The volume per atom of B2PN (P3m1) was calculated with VASP at the PBEsol level for several values of the biaxial strain in the (0001) plane, until a value of 8.81 Å³ was reached within 0.02 Å³. Only the settings -1.5, -0.75, 0, +0.75 and +1.5 % could be sampled in the calculations.

At 0 %, a value of 8.69 Å³ was obtained.

The value obtained so far was too low. Since stretching a crystal usually gives it more volume, the search moved to +0.75 %, which gave 8.81 Å³. The target of 8.81 Å³ is thus met within the tolerance, and the search was concluded after two runs.